We look for the pressure that gives TiNbV2O8 (Pmmm) a maximum atomic spin moment of 1.025 μB, within 0.007 μB. Each run is a PBEsol calculation in Quantum ESPRESSO 7.5. Only the settings 0, 5, 10 and 20 GPa can be used for the runs.

The search starts at 0 GPa, with a result of 1.096 μB. The first run used the setting at one end of the range, and its value is too high. Only settings on one side are left. The next run uses 10 GPa. It gives 1.048 μB. That was the right direction, but we are not there yet. Next we run at 20 GPa. It gives 1.011 μB. Settings 10 GPa and 20 GPa sit next to each other. The target 1.025 μB falls between their results. Neither is close enough. The nearer one is 20 GPa, with 1.011 μB. Drawing a line between them, we reach the target at about 16.2 GPa.